From a set of 13 crystals with the wurtzite structure, a crystal with a shear modulus of 42.96 GPa, within 6.00 GPa, is to be found by successive MACE-MPA-0 calculations with MACE. Earlier calculations provide the mean nearest-neighbour distance of every candidate, and these values are collected below.

```
candidate  mean nearest-neighbour distance (Å)
AlN                                      1.905
BN                                       1.560
CdO                                      2.224
ZnSe                                     2.490
MgS                                      2.466
SiC                                      1.901
InSb                                     2.857
GeC                                      2.003
BeO                                      1.658
AcN                                      2.531
InN                                      2.188
ZnS                                      2.361
GaN                                      1.962
```

Among crystals with the wurtzite structure, a lower shear modulus has mostly been found together with a larger mean nearest-neighbour distance in earlier work. The selection is guided accordingly.

For AlN, chosen as the starting candidate, the shear modulus is found to be 107.46 GPa. The result lies above the target, and the next candidate is therefore CdO, whose mean nearest-neighbour distance is larger at 2.224 Å. A value of 18.30 GPa is obtained. From a straight line through the two most recent results, a mean nearest-neighbour distance of about 2.136 Å is expected to meet the target. InN (2.188 Å) comes closest among those left and gives 52.08 GPa. The wanted crystal could not be located among the candidates examined. It is inferred from the results and the governing rule that its mean nearest-neighbour distance lies between 2.188 Å and 2.224 Å, a range in which no untried candidate is found. Across the three runs performed, the closest value, 52.08 GPa, was computed for InN.